The question was at which share of Ni replaced by Co the formation energy of VNi4Mo (C2/m) would reach -0.0822 eV/atom, within 0.0080 eV/atom, and we answered it with PET-OMat-S calculations in UPET 0.3.1. Only the settings 0, 25, 50, 75 and 100 % are admissible for the calculations.

The first run, at 75 %, gave -0.0411 eV/atom. The value so far was too high. One point could not tell us the direction, so a second run at 100 % was needed, and it gave -0.0086 eV/atom.

We drew a straight line through the last two points, which hit the target near 43 %. We ran at 50 %, the closest setting we had, and got -0.0767 eV/atom. This result was close enough to the target of -0.0822 eV/atom, and the search ended after three runs.

For reference, this is every run we made, listed in the order we made them.

| share replaced (%) | formation energy (eV/atom) |
|---|---|
| 75 | -0.0411 |
| 100 | -0.0086 |
| 50 | -0.0767 |